There are 9 candidates, all of them films that contain germanium. We want one with an ionisation energy of 8.097 eV, accurate to 0.100 eV. The calculations use PBE, run in Quantum ESPRESSO.

For each candidate, the band gap is known from earlier work. We list them here.

```
candidate	crystal structure	film	band gap (eV)
ZrGeO4(100)	Cmmm	13.2 Å	1.10
Ge2N2O(110)	Imm2	5.9 Å	1.40
Cs2GeF6(110)	Fm-3m	9.7 Å	5.82
SiGe(110)	zinc blende	6.0 Å, H-capped	1.56
Ge2Sn(11-20)	P3m1	6.4 Å, H-capped	0.87
GeSnN2(010)	Ima2	11.7 Å	0.68
CsRbGeF6(110)	F-43m	12.7 Å	5.82
Ge2SnTe2Se(010)	Cm	4.2 Å	0.74
TiGeO4(100)	P-42_1m	9.1 Å	2.10
```

We can use a trend found in earlier results for films that contain germanium. In these crystals, the ionisation energy is mostly higher where the band gap is larger. That guides our choice. We start with ZrGeO4(100). The calculation gives 7.675 eV. We are below the target. We therefore move to a larger band gap. The candidate SiGe(110) has 1.56 eV and gives 4.756 eV. With SiGe(110), the search took a step backwards. The band gap is evidently not the only influence. We keep searching. We are below the target. We therefore move to a larger band gap. The candidate Cs2GeF6(110) has 5.82 eV and gives 8.056 eV. The tolerance is met. We have found the crystal after three runs.